For GeSe (single layer), the aim is a mean nearest-neighbour distance of 2.6691 Å, within 0.0100 Å, and the share of Se replaced by Te needed for it is sought through calculations with PBEsol in SIESTA. Runs could be performed at 0, 25, 50, 75 and 100 % and at no other settings.

A first calculation at 25 % gives 2.5885 Å.
Too low as it stands, the result leaves the direction open, so the next run is placed at 50 %. It gives 2.6300 Å.
A straight line through the last two runs reaches the target at about 74 %. The nearest available setting is 75 %, which gives 2.6736 Å.
Since this is within the tolerance of the target value, the search was complete after three runs.